## Dependence of the band gap of Al3Ga2InP6 (Cm) on the share of P replaced by As

At what share of P replaced by As does the band gap of Al3Ga2InP6 (Cm) come to 0.96 eV, within 0.03 eV? To find out, calculations were run with PW91 in VASP. The atomic positions and cell shapes were optimized in advance with another method, PBEsol. Calculations are available only at the settings 0, 33.3, 66.7, 83.3 and 100 %.

Starting at 100 %, the calculation produces 0.88 eV. The result of the first run, made at an end of the range, is too low. Only settings on one side are left, and 66.7 % comes next, giving 1.19 eV. The target is bracketed by the runs at 66.7 % and 100 %. A calculation at 83.3 %, in between, gives 1.05 eV. Although the target of 0.96 eV lies between the results for 83.3 % and 100 %, which are adjacent settings, neither result is within the tolerance. Of the two, 100 % comes closest, giving 0.88 eV. Interpolating linearly between them, the target would be reached at about 92 %.